At which biaxial strain in the (010) plane does the mean nearest-neighbour distance of Li4BrCl3 (C2/m) come to 2.4682 Å, within 0.0040 Å? I tried to answer this with PET-OMat-S+D3(BJ) calculations in UPET 0.3.1. The settings available to me were limited to -2.4, -1.2, 0, +1.2 and +2.4 %.

The first calculation, at 0 %, comes out at 2.5095 Å. So far the value was too high. It is well established that stretching a crystal usually moves its atoms apart, so the next setting to try was −2.4 %, and it gave 2.4666 Å. Since this is within the tolerance, there was no need for another run. Interpolated between the runs, the point of exactly 2.4682 Å comes at about −2.31 %.